**Finding the biaxial strain in the (0001) plane at which W2TeSe3 (P3m1) attains a chosen minimum direct gap**

Using rev-vdW-DF2 in Quantum ESPRESSO, I searched for the biaxial strain in the (0001) plane at which the calculated minimum direct gap of W2TeSe3 (P3m1) equals 0.787 eV to within 0.020 eV. Calculations can be carried out only at the following settings: 0, +1, +2 and +3 %.

My first run used +2 % and gave a value of 0.882 eV. With the result above the target and no direction yet known, I tried 0 % next, which gave 1.117 eV. From a linear estimate through the last two points, the target should lie at roughly +2.8 %. I chose +3 % as the nearest available setting, which gave 0.781 eV. This is close enough to 0.787 eV to fall within the tolerance, so no further runs were needed.